# Strain along [0001] under uniaxial stress needed for a chosen mean nearest-neighbour distance in In7As2P5 (R3m)

Question: at which strain along [0001] under uniaxial stress does the mean nearest-neighbour distance of In7As2P5 (R3m) come to 2.576 Å, within 0.002 Å? I answer it with PBEsol calculations in VASP. The available settings are -2.4, -1.2, 0, +1.2 and +2.4 %, and nothing in between.

The first run, at +1.2 %, gives 2.571 Å. So far the result is too low. I know that stretching a crystal usually moves its atoms apart. That points to +2.4 %, and there I got 2.576 Å. That meets the target of 2.576 Å, and I end the search.